### Identifying a candidate with the required mean nearest-neighbour distance among crystals that contain fluorine

Among 13 crystals that contain fluorine, one is sought whose mean nearest-neighbour distance equals 2.055 Å to within 0.010 Å. Calculations with PBE+U in SIESTA 5.4.2 are made for a single candidate at a time. The mean atomic mass is already known for every candidate and is listed below.

```
candidate                 mean atomic mass (u)
CrF2 (P2_1/c)                             30.0
KZnF3 (cubic perovskite)                  32.3
LiTl2FeF6 (P-3m1)                         58.6
CoF2 (rutile)                             32.3
ZrNiF6 (Fm-3m)                            33.0
LiCrF4 (I4_1/amd)                         22.5
K2NiF6 (Fm-3m)                            27.9
TiNiF6 (Fm-3m)                            27.6
NiF2 (rutile)                             32.2
Rb3CrF6 (I4/mmm)                          42.2
KNaCoF4 (I4mm)                            28.1
HfNiF6 (Fm-3m)                            43.9
Cs2LiFeF6 (P-3m1)                         44.3
```

Among crystals that contain fluorine, a higher mean atomic mass has mostly gone with a larger mean nearest-neighbour distance in earlier results. This trend is used to choose which candidate to try.

The search starts with KNaCoF4, which gives 2.160 Å. The result lies above the target. The next choice, LiCrF4, has a lower mean atomic mass of 22.5 u and gives 1.908 Å. Drawing a straight line through the two latest results gives a mean atomic mass of about 25.8 u. TiNiF6, with 27.6 u, is the nearest of those remaining and gives 1.916 Å. The value falls short of the target, so the next candidate should have a higher mean atomic mass. K2NiF6, at 27.9 u, gives 2.050 Å. This is the crystal that was sought, and the search ends here.